This search looks for the biaxial strain in the (001) plane that brings the in-plane stress of Nb5VN3 (Cm) to −5.483 GPa, within 0.700 GPa, using PBE in VASP. The settings open to us are limited to -1.5, -0.75, +0.75 and +1.5 %.

The first run, at +0.75 %, gives 3.116 GPa. More stretching needs more tensile stress. With the current value too high, that points to −0.75 %, which gives −3.413 GPa.

By a straight line through the last two points, the target lies at about −1.23 %. The run at −1.5 %, the closest setting available, gives −6.992 GPa. Neither −1.5 % nor −0.75 % is within the tolerance, although −5.483 GPa falls between their results and no available setting lies between them. Best: −1.5 %, −6.992 GPa. Interpolating linearly gives about −1.18 %.

Table of these runs, chronological:

| strain (%) | in-plane stress (GPa) |
|---|---|
| 0.75 | 3.116 |
| −0.75 | −3.413 |
| −1.5 | −6.992 |